This search targets a volume per atom of 25.73 Å³, within 0.01 Å³, for AlIn5P6 (P-4m2), varying the strain along [001] under uniaxial stress. All runs use MACE-MPA-0 in MACE. Calculations are available only at the following settings: -2.4, -1.2, 0, +1.2 and +2.4 %.

Run 1 is made at 0 % and gives 25.59 Å³. It is known that stretching a crystal usually gives it more volume. As the value was too low, the search moved to +2.4 %, and the result was 25.73 Å³. This lies within the tolerance of the target value, and the search ends here.